Finding one of the crystals of space group Cm with the wanted bulk modulus

We have been working through 13 crystals of space group Cm to find one with a bulk modulus of 72 GPa, within 1 GPa, by calculating the bulk modulus of each candidate in turn with Stillinger-Weber in LAMMPS 22 Jul 2025. As a starting point, the volume per atom of each candidate, obtained in earlier calculations, is given in the table below.

```
candidate	volume per atom (Å³)
Zn7Hg2Te6S3	26.50
Hg5Te4Se	32.52
ZnHg3Te2Se2	29.34
Cd3HgTe3S	31.46
ZnHg3Te2SeS	28.38
Cd7HgSe2S6	25.56
Zn4TeSeS2	22.87
ZnHg3S4	23.73
Zn7HgSe2S6	21.35
Zn4HgSe2S3	21.96
Zn3Hg3Te4Se2	28.88
ZnCdHgSe3	26.08
Zn5CdTe2Se3S	24.99
```

The selection was guided by the trend seen earlier for crystals of space group Cm, in which a larger volume per atom mostly comes with a lower bulk modulus. The first candidate was Hg5Te4Se, whose bulk modulus came out as 44 GPa. With the value below the target, we moved to Cd7HgSe2S6, whose volume per atom of 25.56 Å³ is smaller, and found 60 GPa. This is too low, so we turned next to a crystal with a smaller volume per atom, namely Zn4HgSe2S3, whose volume per atom is 21.96 Å³. It gave 77 GPa. A straight line through the last two results puts the target at a volume per atom of about 23.02 Å³. Of the remaining candidates, Zn4TeSeS2 comes nearest with 22.87 Å³, and it gave 85 GPa. With Zn4TeSeS2, the result moved away from the target instead of toward it, a reminder that the volume per atom does not decide everything. The search continued. Since the value lay above the target, the next candidate was Zn5CdTe2Se3S, which has a larger volume per atom of 24.99 Å³, and its calculation returned 73 GPa. With this result the sought crystal had been found, and no further candidates were examined.